At which pressure does the mean nearest-neighbour distance of WSiGeO6 (P2) reach 1.6813 Å, within 0.0009 Å? To answer this, we ran rev-vdW-DF2 calculations in VASP 6.6.1. Keep in mind that results exist only at 0, 3, 6 and 9 GPa.

Starting at 0 GPa, we get 1.6942 Å.

The value so far is too high. Since pressure usually brings the atoms closer together, the next setting to try is 3 GPa, which gives 1.6874 Å.

The last two points, joined by a straight line, hit the target at about 5.7 GPa. At 6 GPa, the nearest setting on offer, the result is 1.6815 Å.

It is within the tolerance, so the search is done after three runs.